The aim is to determine at which biaxial strain in the (001) plane the density of TiGeO4 (I-4m2) reaches 4.51 g/cm³, within 0.01 g/cm³. This is addressed with calculations at the PBEsol level in VASP. Calculations are available only at -2.4, -1.2, 0, +1.2 and +2.4 %.

The first run, at 0 %, gives 4.62 g/cm³. Because stretching a crystal usually lowers its density, a value that is too high points to +2.4 % as the next setting. This run gives 4.52 g/cm³. This is within the tolerance of the target, and the search ends here.